Goal: find the biaxial strain in the (001) plane at which ZrHfTi2Si8 (Amm2) has a mean nearest-neighbour distance of 2.5047 Å within 0.0040 Å, using r2SCAN calculations in the unnamed code. Runs are possible only at -2, -1, 0, +1 and +2 %.

Starting at 0 % yields 2.5246 Å.
Next is −1 %, chosen because stretching a crystal usually moves its atoms apart and the value so far is too high. It gives 2.5058 Å.
This falls within the tolerance, so the search for 2.5047 Å ends with two runs.